# Finding the biaxial strain in the (001) plane that gives CuAg5Sn2 (Pm) the wanted volume per atom

Using PET-MAD-S 1.6 in UPET, I search for the biaxial strain in the (001) plane at which the volume per atom of CuAg5Sn2 (Pm) equals 18.16 Å³, within 0.02 Å³. I can only run the calculation at the following settings: 0, +0.8, +1.6 and +2.4 %.

My first run is at 0 %. The result is 18.07 Å³.

My result is too low at this point. Since stretching a crystal usually gives it more volume, the next setting should be +0.8 %. It gives 18.17 Å³.

This result lies within the tolerance of the target value, so no further run is needed.

Between the runs, an interpolation places exactly 18.16 Å³ at roughly +0.720 %.